# A search among films with (11-20) faces that contain selenium for a given band gap

The question is which of 10 films with (11-20) faces that contain selenium has a band gap of 0.98 eV, within 0.08 eV. The band gap is calculated with r2SCAN in VASP, one candidate at a time. The table below lists the mean nearest-neighbour distance of every candidate, taken from earlier calculations.

| candidate | crystal structure | film | mean nearest-neighbour distance (Å) |
|---|---|---|---|
| GeSn2Te2Se(11-20) | P3m1 | 4.3 Å | 2.7630 |
| MgZnSeS(11-20) | R3m | 6.0 Å | 2.3514 |
| GeSnSeS(11-20) | R3m | 8.0 Å | 2.5498 |
| ZnHgSe2(11-20) | R3m | 6.2 Å | 2.4647 |
| InAgSe2(11-20) | P3m1 | 6.4 Å | 2.5508 |
| PdSe(11-20) | NiAs type | 7.6 Å | 2.5398 |
| ZnCd2TeSe2(11-20) | P3m1 | 6.6 Å | 2.5420 |
| MgCdSe2(11-20) | R-3m | 3.9 Å | 2.5328 |
| ZnCdSe2(11-20) | R3m | 4.1 Å | 2.4304 |
| MgSe(11-20) | wurtzite | 6.3 Å | 2.5120 |

For films with (11-20) faces that contain selenium, earlier results show that a larger mean nearest-neighbour distance mostly goes with a smaller band gap, and this guides the choice.

The search starts with ZnCdSe2(11-20), which gives 2.53 eV. Too high. Moving to a larger mean nearest-neighbour distance, the next candidate is InAgSe2(11-20) (2.5508 Å), which gives 1.01 eV. The crystal sought is thus found, its value meeting the target of 0.98 eV within the tolerance.